The goal here is to find the biaxial strain in the (0001) plane at which Ge (P6_3/mmc) has a strain normal to the plane of 0.412 %, within 0.090 %. We answer this with PBE, using GPAW. The set of allowed settings is limited to -2.4, -1.2, +1.2 and +2.4 %.

The search begins with a run at +2.4 %, which gives −0.865 %. At this point the value is too low. It is known that a crystal that is stretched in a plane usually gets thinner across it, so the search moves to −1.2 %. The result there is 0.432 %. That is close enough to 0.412 %, and no further runs are needed. An interpolation between the runs places the exact value of 0.412 % near −1.14 %.